Screening the minimum direct gap of crystals of space group Cm that contain phosphorus

Which of 10 crystals of space group Cm that contain phosphorus reaches a minimum direct gap of 0.5 eV, to within 0.1 eV? Candidates are calculated in turn with r2SCAN in the unnamed code. Before these calculations, the geometries were relaxed with PBEsol. Known values of mean atomic mass for the candidates are as follows.

\begin{tabular}{lr}
\hline
candidate & mean atomic mass (u) \\
\hline
Ag2P2Te3S3 & 76 \\
Al5In3P8 & 45 \\
Al2In4Sb3P3 & 81 \\
Ga2In2AsP3 & 67 \\
Ga2In2SbP3 & 73 \\
GaInAsP & 73 \\
Cs4P2S5 & 69 \\
Ga3InP4 & 56 \\
AlGa4As4P & 64 \\
Ga5InP6 & 54 \\
\hline
\end{tabular}

For crystals of space group Cm that contain phosphorus, earlier results link a higher mean atomic mass with a smaller minimum direct gap in most cases, which indicates where to look next.

The first candidate is Ga5InP6, with a minimum direct gap of 1.9 eV.

The value is too high, which points to a higher mean atomic mass. The next candidate, Ag2P2Te3S3 at 76 u, gives 0.4 eV.

This is the crystal that matches 0.5 eV, found after two runs.